I search for the biaxial strain in the (0001) plane at which the density of ZnSiN2 (P3m1) comes to 4.54 g/cm³, accepting a deviation of 0.01 g/cm³. Each run is a MACE-MPA-0 calculation in MACE 0.3.16. The settings available to me are 0, +0.75, +1.5 and +2.25 %, and nothing in between.

A first run at 0 % yields 4.64 g/cm³.

So far the value is too high. From physics, stretching a crystal usually lowers its density. I therefore continue with +0.75 %, and the result is 4.59 g/cm³.

From the last two points, a straight line gives roughly +1.50 %. The closest setting I can use is +1.5 %, and it gives 4.53 g/cm³.

That is close enough to the target of 4.54 g/cm³, and I stop.